This section seeks, among 12 crystals that contain aluminium, a crystal whose Debye temperature equals 445.6 K to within 20.0 K, with each candidate calculated in turn using PBE as implemented in VASP.

Previous calculations supply the mean nearest-neighbour distance of all candidates considered here, which are listed in the following table.

<table>
<tr><th>candidate</th><th>mean nearest-neighbour distance (Å)</th></tr>
<tr><td>AlGaIn2As4 (Pmm2)</td><td>2.5626</td></tr>
<tr><td>K2NaAlAs2 (Ibam)</td><td>2.8937</td></tr>
<tr><td>AlGaPN (P222_1)</td><td>2.0846</td></tr>
<tr><td>Sc2AlInN4 (C2/m)</td><td>2.1760</td></tr>
<tr><td>Al2GaAsP2 (Imm2)</td><td>2.3988</td></tr>
<tr><td>Al2BSb2As (P3m1)</td><td>2.3884</td></tr>
<tr><td>Al2InCuO4 (P-6m2)</td><td>1.9619</td></tr>
<tr><td>LaAl2 (cubic Laves)</td><td>3.0452</td></tr>
<tr><td>Ca2TaAlO6 (P4/mmm)</td><td>2.0543</td></tr>
<tr><td>Al2SbP (P3m1)</td><td>2.4706</td></tr>
<tr><td>SrTiAl2O6 (P4/mmm)</td><td>1.9795</td></tr>
<tr><td>AlGa4P5 (I-4m2)</td><td>2.3831</td></tr>
</table>

Among crystals that contain aluminium, a larger mean nearest-neighbour distance has mostly gone together with a lower Debye temperature in earlier results, which provides a guide for the search.

The first crystal calculated is Al2SbP, which gives 359.5 K. Because the value is below the target, AlGa4P5 is tried next, since its mean nearest-neighbour distance of 2.3831 Å is smaller. It returns 444.2 K. It follows that this is the crystal being looked for, found after two runs.